The density of states near the Fermi level of 9 crystals of space group P-6m2 is to be calculated with AM05 in Quantum ESPRESSO 7.5, one candidate at a time, until one meets 0.7 states/eV per atom within 0.1 states/eV per atom. Before these calculations, the structures had been relaxed with r2SCAN. The following table collects the mean atomic mass, which is known in advance for all candidates.

<table>
<tr><th>candidate</th><th>mean atomic mass (u)</th></tr>
<tr><td>ZnGa2GeO6</td><td>37.34</td></tr>
<tr><td>Ti4AlInC2</td><td>44.66</td></tr>
<tr><td>MgTi4InC2</td><td>44.33</td></tr>
<tr><td>TaPt6Mo</td><td>180.92</td></tr>
<tr><td>In2CuSnO6</td><td>50.79</td></tr>
<tr><td>TaCo6Mo</td><td>78.81</td></tr>
<tr><td>ZnAl2GeO6</td><td>28.80</td></tr>
<tr><td>TaRh6Mo</td><td>111.80</td></tr>
<tr><td>Ti4InGeC2</td><td>50.37</td></tr>
</table>

For crystals of space group P-6m2, earlier results indicate that the density of states near the Fermi level is mostly higher where the mean atomic mass is higher, and the search made use of this.

1. Starting with ZnAl2GeO6, the calculated density of states near the Fermi level is 0.1 states/eV per atom.
2. The result is below the target, so TaRh6Mo, with a higher mean atomic mass of 111.80 u, is calculated next and gives 0.7 states/eV per atom.

Since this result lies within the tolerance, the crystal is the one sought, and no further candidates were needed.